Which of these 16 films that contain oxygen has an electron affinity of 3.390 eV, within 0.100 eV? We calculate the electron affinity one candidate at a time, using PBEsol in SIESTA 5.4.2. Geometry relaxation was done with a different method, PBE, before these calculations.

The candidates and their band gap, as found in earlier calculations, are as follows.

| candidate | crystal structure | film | band gap (eV) |
|---|---|---|---|
| HfSnO4(010) | Cmmm | 10.4 Å | 1.02 |
| In2Ge2O7(110) | C2/m | 16.0 Å | 1.32 |
| HfO2(001) | Pbca | 10.2 Å | 3.59 |
| HfSiO4(010) | Cmmm | 9.8 Å | 0.99 |
| LiTaO3(0001) | R-3 | 19.3 Å | 4.39 |
| MgNb2O6(100) | P-42_1m | 4.8 Å | 3.91 |
| Sr2HfSnO6(100) | I4/m | 11.5 Å | 2.57 |
| Sr2ZrTiO6(100) | I4/m | 11.4 Å | 2.88 |
| ScZnInO4(11-20) | R3m | 5.2 Å | 1.67 |
| ZrO2(100) | Pca2_1 | 8.0 Å | 3.60 |
| SrSnO3(100) | Pnma | 8.7 Å | 1.24 |
| KBrO3(11-20) | R3m | 18.1 Å | 3.96 |
| In2O3(010) | Pbcn | 5.6 Å | 0.55 |
| YTaO4(010) | C2/c | 16.6 Å | 3.45 |
| Ba2LaTaO6(010) | C2/m | 6.1 Å | 2.61 |
| GeSnO4(010) | P2_1/c | 7.0 Å | 1.50 |

For films that contain oxygen, earlier results show a trend: those with a larger band gap mostly have a smaller electron affinity. The search uses this.

We start with YTaO4(010). Result: 3.523 eV. Too high. Next is a crystal with a larger band gap: HfO2(001), at 3.59 eV. It gives 3.551 eV. HfO2(001) went the wrong way. So the band gap is not all that counts. We go on. With the result too high, ZrO2(100) came next because of its larger band gap (3.60 eV). It gave 3.436 eV. ZrO2(100) gives 3.436 eV. This is within tolerance. Done in three runs.